# Screening crystals that contain oxygen for a target mean nearest-neighbour distance

Goal: a mean nearest-neighbour distance of 2.116 Å, within 0.020 Å, among 12 crystals that contain oxygen. One candidate per run, calculated with PET-OMat-S+D3(BJ) in UPET. Known mean atomic mass for all candidates:

| candidate | structure | mean atomic mass (u) |
|---|---|---|
| TaNbV2O10 | Pm | 38.3 |
| LaLuO3 | P3m1 | 72.4 |
| SiGeO4 | Fmmm | 27.5 |
| CaPb2O5 | C2/c | 66.8 |
| VPO5 | P4/n | 23.1 |
| K3Cr2AgO8 | P-3m1 | 32.7 |
| ZnSn7O8 | Pmm2 | 64.0 |
| Ti3SiO8 | R-3 | 25.0 |
| Ge3SnO8 | C2/m | 38.7 |
| Hf3GeO8 | Immm | 61.3 |
| MgZnIn4O8 | F-43m | 48.4 |
| TiO2 | C2/m | 26.6 |

Earlier results for crystals that contain oxygen indicate that those with a higher mean atomic mass mostly have a larger mean nearest-neighbour distance, and the search uses this. The first candidate is K3Cr2AgO8, with a mean nearest-neighbour distance of 1.928 Å. Since the value is too low, the next candidate is MgZnIn4O8, whose mean atomic mass is higher (48.4 u). Result: 2.081 Å. Too low. A candidate with a higher mean atomic mass is next, Hf3GeO8 (61.3 u), which gives 1.986 Å. The result for Hf3GeO8 moved away from the target, against the rule of thumb, so mean atomic mass is not all that counts. The search continues. Next, with a higher mean atomic mass: LaLuO3 (72.4 u), giving 2.267 Å. The linear estimate from the last two results is a mean atomic mass of about 66.4 u. The closest candidate left is CaPb2O5, at 66.8 u, which gives 2.121 Å. This crystal is the one sought, and the search ends.